### Finding the strain along [1-100] under uniaxial stress at which Ga3InP4 (R3m) reaches a target mean nearest-neighbour distance

Problem: for Ga3InP4 (R3m), which strain along [1-100] under uniaxial stress brings the mean nearest-neighbour distance to 2.4368 Å within 0.0005 Å? Each trial is a GFN1-xTB calculation in tblite. Runs are possible only at -2.4, -1.2, 0, +1.2 and +2.4 %.

Run 1, at +2.4 %, gives 2.4414 Å.

Because stretching a crystal usually moves its atoms apart, a result that is too high calls for +1.2 % next. It gives 2.4410 Å.

Still short of the target in the right direction, we move further to 0 %. It yields 2.4404 Å.

The last step pointed the right way but stopped short. At -2.4 %, further on, the result is 2.4311 Å.

Drawing a straight line through the last two points puts the target near -0.9 %. We run the nearest setting, -1.2 %, and get 2.4366 Å.

This lies within the tolerance, so the search ends after five runs.